This study addressed the biaxial strain in the (0001) plane required for a mean nearest-neighbour distance of 2.4139 Å in Ga5SbAs2P2 (R3m), within 0.0020 Å. The mean nearest-neighbour distance was calculated with PET-OMAD-S using UPET 0.3.1. Only the settings -3, -1.5, 0, +1.5 and +3 % were available for the calculations.

At +3 %, the initial run resulted in 2.4296 Å. Because stretching a crystal usually moves its atoms apart and the last result was too high, the search proceeded to +1.5 %. This run gave 2.4228 Å.

Drawing a straight line through the last two points gave an estimate of about −0.5 %. The nearest available setting was 0 %, which gave 2.4126 Å. The result was accordingly accepted as matching the target of 2.4139 Å, and the search was stopped.